### Which of the films that contain germanium has the wanted work function

I looked for a crystal among 10 films that contain germanium whose work function is 4.21 eV, allowing 0.04 eV either way, using PBEsol in the unnamed plane-wave code on one candidate at a time. Earlier calculations give the following mean nearest-neighbour distance for the candidates:

\begin{tabular}{lrrr}
\hline
candidate & crystal structure & film & mean nearest-neighbour distance (Å) \\
\hline
Hf2CoCuGe2(11-20) & R3m & 6.2 Å & 2.440 \\
BaMgAlGe2(100) & – & 9 Å, Al at the surface & 2.756 \\
Sr5Al3Ga2Ge5(11-20) & – & 11 Å, Ga at the surface & 2.767 \\
GeSe2(110) & Pa-3 & 7.2 Å & 2.433 \\
Cu3Ge(10-10) & P6\_3/mmc & 13.6 Å & 2.526 \\
YPt2Ge2(110) & P4/nmm & 6.3 Å & 2.571 \\
Hf5Ge3Pb2Te5(100) & – & 10 Å, Pb at the surface & 2.858 \\
W2Ge3As(101) & – & 12 Å, As at the surface & 2.636 \\
Cu2GeS3(010) & Imm2 & 16.5 Å & 2.216 \\
TiVSi2Ge2(110) & F222 & 10.3 Å & 2.495 \\
\hline
\end{tabular}

Among films that contain germanium, a larger mean nearest-neighbour distance has mostly gone with a smaller work function in earlier results, so I let that guide which candidate to try.

I start with Hf2CoCuGe2(11-20), which gives 4.33 eV. The result is too high. Next is TiVSi2Ge2(110), whose mean nearest-neighbour distance is larger at 2.495 Å, and it gives 4.19 eV. I stopped here, since this crystal fits the target of 4.21 eV.